The task is to identify which of 9 crystals that contain lanthanum has a density of 9.19 g/cm³, within 0.10 g/cm³. The density is calculated for one candidate at a time with MACE-MPA-0 in MACE 0.3.16.

The table below lists the known mean atomic mass for each candidate.

| candidate | structure | mean atomic mass (u) |
|---|---|---|
| LaH | NiAs type | 70 |
| LaScIn2O6 | R32 | 51 |
| LaIn3B4O12 | R32 | 36 |
| LaYBe3As4 | P-6m2 | 62 |
| CaLaScO4 | I4mm | 41 |
| NaLaZr2O6 | I-42m | 44 |
| LaFePtSn2 | I-4m2 | 125 |
| LaCrO3 | cubic perovskite | 48 |
| LaLuO3 | P6_3/mmc | 72 |

Among crystals that contain lanthanum, a higher mean atomic mass has in earlier results mostly gone with a higher density. The choice of candidates is guided accordingly.

The search begins with NaLaZr2O6. Its density is calculated as 5.24 g/cm³. To raise the result, the next crystal has a higher mean atomic mass: LaLuO3, at 72 u. Its calculation gives 7.42 g/cm³. With the result too low, a candidate with a higher mean atomic mass is selected, namely LaFePtSn2 at 125 u. It yields 9.23 g/cm³. This crystal meets the target of 9.19 g/cm³ within the tolerance and is the one sought.